Here we search 10 crystals that contain beryllium for one whose band gap comes to 2.74 eV within 0.20 eV. Calculations with LAK in VASP are run for one candidate at a time. Keep in mind that a different method, PBEsol, was used to relax the crystal structures before these calculations were done.

For each candidate we already know the mean atomic mass, as the following table shows.

<table>
<tr><th>candidate</th><th>structure</th><th>mean atomic mass (u)</th></tr>
<tr><td>Be3CdTe4</td><td>Cm</td><td>81.2</td></tr>
<tr><td>BeAl2Rh3</td><td>P-3m1</td><td>62.0</td></tr>
<tr><td>ZnBeSe2</td><td>P3m1</td><td>58.1</td></tr>
<tr><td>Mg3Be2O5</td><td>Imm2</td><td>17.1</td></tr>
<tr><td>ZnBe2Cu3</td><td>P-3m1</td><td>45.7</td></tr>
<tr><td>BeRh</td><td>CsCl type</td><td>56.0</td></tr>
<tr><td>Be4CdSe5</td><td>I-4m2</td><td>54.3</td></tr>
<tr><td>Ta2Be</td><td>I4/mcm</td><td>123.6</td></tr>
<tr><td>MgZn2Be2O5</td><td>Cm</td><td>25.3</td></tr>
<tr><td>LiBeBO3</td><td>P-1</td><td>12.5</td></tr>
</table>

Among crystals that contain beryllium, earlier results show that the band gap is mostly smaller when the mean atomic mass is higher. This guided which candidate we tried.

1. First we calculate BeAl2Rh3, which gives 0.00 eV.
2. This is too low, so we next take a crystal with a lower mean atomic mass: Mg3Be2O5, whose mean atomic mass is 17.1 u. It gives 5.11 eV.
3. The last two results define a straight line, which meets the target at a mean atomic mass of about 37.9 u. Of the remaining candidates, ZnBe2Cu3 with 45.7 u is nearest to this, and it gives 0.00 eV.
4. If the result changes linearly with the mean atomic mass through the last two points, the target lies at about 30.4 u. We therefore take MgZn2Be2O5, whose mean atomic mass of 25.3 u is the closest left, and get 3.17 eV.

In all, four runs were made. Read together with the rule behind the search, their results put the mean atomic mass of the wanted crystal between 25.3 u and 45.7 u. No remaining candidate has a mean atomic mass in that range, so the search ends without a result. The closest was MgZn2Be2O5, at 3.17 eV.